Goal: among 11 crystals that contain silicon, find one with a band gap of 2.796 eV (tolerance 0.200 eV). Each candidate is calculated separately in GPAW at the HSE06@PBE level. All calculations start from structures relaxed with PBEsol.

Already available for all candidates is the mean atomic mass:

| candidate | structure | mean atomic mass (u) |
|---|---|---|
| SiO2 | Cmce | 20 |
| Zr3Si3N8 | P-6 | 34 |
| ZnHgSiS4 | I-4 | 60 |
| SiGeO4 | P1 | 27 |
| SiPbO4 | Pmn2_1 | 50 |
| HfSiGe2O8 | Pmmm | 40 |
| SiSnSe4 | C2 | 77 |
| SiGe2CN4O2 | P1 | 27 |
| NaSi2N3 | Cmc2_1 | 20 |
| Si3N4 | P6_3/m | 20 |
| Zr2SiSnO8 | P-1 | 38 |

Choice of candidate uses a trend from earlier results: among crystals that contain silicon, those with a higher mean atomic mass mostly have a smaller band gap.

1. Starting with Zr3Si3N8, the band gap comes out at 3.284 eV.
2. To bring the value down, Zr2SiSnO8 is chosen (mean atomic mass 38 u, higher). Result: 4.749 eV.
3. Contrary to the guide, Zr2SiSnO8 gives a result further from the target. The search goes on with the mean atomic mass as a rough pointer only. To bring the value down, ZnHgSiS4 is chosen (mean atomic mass 60 u, higher). Result: 2.695 eV.

This is the crystal that was looked for, so the search stops here.